## Screening crystals that contain calcium for a target maximum zone-centre phonon frequency without LO shift

Calculations with PET-MAD-S 1.6 in UPET 0.3.1, done for one candidate at a time, are used to find which of 16 crystals that contain calcium has a maximum zone-centre phonon frequency without LO shift of 237.4 cm⁻¹, within 40.0 cm⁻¹.

Earlier calculations give the following values of volume per atom for the candidates.

```
candidate           volume per atom (Å³)
CaPdBr6 (R-3)                     28.770
SrCa2F6 (I4/mmm)                  14.390
BaCa2Sb2 (P-3m1)                  39.045
CaP2C (R-3m)                      26.773
CaMgNCl (I-4m2)                   17.086
Ca2Sc2As2C (P-6m2)                23.312
CaCd3O4 (Pm-3m)                   13.175
Ca2Zn2SeS3 (P3m1)                 26.020
CaLiGa2 (F-43m)                   18.886
SrCaPCl (P4/mmm)                  27.197
Ca3PI3 (Pm-3m)                    33.637
CaGe6N8 (Imm2)                    13.703
Rb2CaH4 (I4/mmm)                  21.183
CaPb2Sb2 (P-3m1)                  33.994
CaW6O18 (P6/mmm)                  14.279
CaWSe4 (I4_1/a)                   27.466
```

Among crystals that contain calcium, a larger volume per atom has mostly gone with a lower maximum zone-centre phonon frequency without LO shift in earlier results, and the search uses this as a guide.

Starting with CaGe6N8, the calculation gives 900.3 cm⁻¹. This is too high, so a crystal with a larger volume per atom comes next: CaWSe4, whose volume per atom is 27.466 Å³. It gives 315.9 cm⁻¹. The last two results, joined by a straight line, point to a volume per atom of about 29.315 Å³. Taking CaPdBr6 (28.770 Å³), the closest remaining, gives 241.9 cm⁻¹. That is close enough to 237.4 cm⁻¹, so the search stops after three runs.